Calculations with PET-OMAD-S in UPET 0.3.1 are used to find the pressure at which Si3GeC4 (R3m) has a lattice parameter c of 35.953 Å, within 0.100 Å. Only the settings 0, 5, 10, 15 and 20 GPa are available for runs.

The initial calculation is performed at 0 GPa and yields 36.543 Å. Because pressure usually shortens the lattice parameters, and the value so far is too high, the search was moved to 10 GPa. A value of 35.412 Å was found. A linear estimate from the last two runs places the target at about 5.2 GPa. The run is made at 5 GPa, the nearest available setting, and gives 35.913 Å. The target of 35.953 Å is thereby met within the tolerance. No further runs are needed.